**Target elastic constant C13 within crystals that contain aluminium**

Which of 12 crystals that contain aluminium has an elastic constant C13 of 43.4 GPa within 3.0 GPa? Elastic constant C13 is calculated one candidate at a time with LDA in CP2K.

Known formation energies of the candidates, taken from earlier calculations, are listed below.

```json
[
  {"candidate": "AlGaIn2O6", "structure": "P-6m2", "formation energy (eV/atom)": -2.271},
  {"candidate": "Al2BAs2P", "structure": "I-4m2", "formation energy (eV/atom)": -0.229},
  {"candidate": "Al2InP2N", "structure": "I-4m2", "formation energy (eV/atom)": -0.573},
  {"candidate": "AlInO3", "structure": "R3c", "formation energy (eV/atom)": -2.555},
  {"candidate": "InAlN2", "structure": "P3m1", "formation energy (eV/atom)": -0.869},
  {"candidate": "AlIn2Sb3", "structure": "P3m1", "formation energy (eV/atom)": -0.128},
  {"candidate": "Al2InAsP2", "structure": "P3m1", "formation energy (eV/atom)": -0.428},
  {"candidate": "Al2GaAs2P", "structure": "P3m1", "formation energy (eV/atom)": -0.480},
  {"candidate": "Al3BiO6", "structure": "R3", "formation energy (eV/atom)": -2.703},
  {"candidate": "AlIn2Bi3", "structure": "P3m1", "formation energy (eV/atom)": 0.017},
  {"candidate": "GaAlP2", "structure": "P3m1", "formation energy (eV/atom)": -0.524},
  {"candidate": "AlIn2As3", "structure": "P3m1", "formation energy (eV/atom)": -0.284}
]
```

For crystals that contain aluminium, earlier results link a higher formation energy mostly to a lower elastic constant C13. The choice of candidates follows this.

For Al2GaAs2P, the first candidate, elastic constant C13 is 39.1 GPa. Since the result falls short, the next pick has a lower formation energy: GaAlP2 at -0.524 eV/atom, yielding 41.4 GPa. Match found after two runs: this crystal meets 43.4 GPa within tolerance.